### A step-by-step screen of crystals of space group I-42m for a wanted minimum direct gap

Suppose we need a crystal with a minimum direct gap of 1.71 eV, within 0.10 eV, and we have 11 crystals of space group I-42m to choose from. The minimum direct gap is calculated with r2SCAN in the unnamed plane-wave code, one candidate at a time. The table below lists the mean nearest-neighbour distance of all candidates, taken from calculations done earlier.

```
candidate  mean nearest-neighbour distance (Å)
KNa2AsO4                                1.9845
ZnGa2GeN4                               1.9060
TiCdCu2S4                               2.3252
ZnGa2SiN4                               1.8350
CdAg2SiS4                               2.2945
Zn4TeSe2S                               2.4125
MgGa2SiN4                               1.8412
Cs3NbO8                                 1.9017
ZnGa2SnN4                               1.9822
LaScAl2O6                               1.9754
Zn2GaCuS4                               2.3023
```

We can let earlier results guide the search. Among crystals of space group I-42m, those with a larger mean nearest-neighbour distance have mostly shown a smaller minimum direct gap.

We begin with ZnGa2GeN4, whose minimum direct gap comes out as 2.09 eV. The result is too high. Following our rule, we turn to LaScAl2O6, which has a larger mean nearest-neighbour distance of 1.9754 Å, and obtain 3.50 eV. For LaScAl2O6 the rule of thumb fails, since the value moved away from the target. We keep in mind that the mean nearest-neighbour distance is not all that counts and continue. Since the result is too high, the next candidate should have a larger mean nearest-neighbour distance. Zn2GaCuS4, at 2.3023 Å, gives 1.75 eV. That is close enough to 1.71 eV, which makes this crystal the one we wanted. We needed three runs to find it.